### Band gap across crystals of three elements: search for a target value

Using SIESTA 5.4.2 with PBEsol+D3(BJ), candidates from 11 crystals of three elements are calculated one by one until one has a band gap of 1.56 eV within 0.10 eV. Prior to these calculations, LDA was used to relax the structures.

Known values of mean atomic mass for the candidates are as follows.

```
candidate  structure  mean atomic mass (u)
Si2CO6            C2                    18
MgSn2I6        P-31m                   114
Si2GeO6           C2                    25
AlGa4N5          R3m                    38
AlGa4P5          R3m                    46
AlGa4As5         R3m                    68
Si2SnO6           C2                    30
AlAgTe2        I-42d                    98
MgSn2Br6       P-31m                    82
K2SeBr6        Fm-3m                    71
MgZn4S5          R3m                    45
```

Guiding the choice is a trend from earlier results for crystals of three elements: those with a higher mean atomic mass mostly have a smaller band gap.

With Si2GeO6 as the starting point, the result is 4.80 eV. With the value too high, MgSn2Br6 is tried next for its higher mean atomic mass of 82 u. Result: 1.53 eV. This is the crystal that was looked for. It meets 1.56 eV, and the search needed two runs.